Searching crystals that contain lithium for a target mean nearest-neighbour distance

The search covers 10 crystals that contain lithium. The goal is a mean nearest-neighbour distance of 2.545 Å, within 0.030 Å. Each candidate is calculated in turn with PET-MAD-S 1.6 in UPET 0.3.1. The candidates and their known mean atomic mass are as follows:

```
candidate    structure  mean atomic mass (u)
Li2Co3BiO8        R-3m                  37.7
Li4CuAgP2          R3m                  32.6
LiCuHgPbTe4        I-4                 123.6
Li2AlAg        Heusler                  37.2
LiCl          wurtzite                  21.2
LiCuIBr            R3m                  69.3
CsLiCrO4         F-43m                  36.5
LiAgCl2           Pmmn                  46.4
Li3AuF4         I4/mmm                  36.7
Li4CuAsF3       P6/mmm                  24.8
```

For crystals that contain lithium, earlier results link mean atomic mass and mean nearest-neighbour distance. A higher mean atomic mass usually comes with a larger mean nearest-neighbour distance. The next candidate is chosen on this basis.

The first calculation, for LiCuHgPbTe4, gives 2.667 Å. The result lies above the target. Next is LiCuIBr, with a lower mean atomic mass of 69.3 u. It gives 2.536 Å. LiCuIBr gives 2.536 Å, which meets the target of 2.545 Å. The search needed two runs.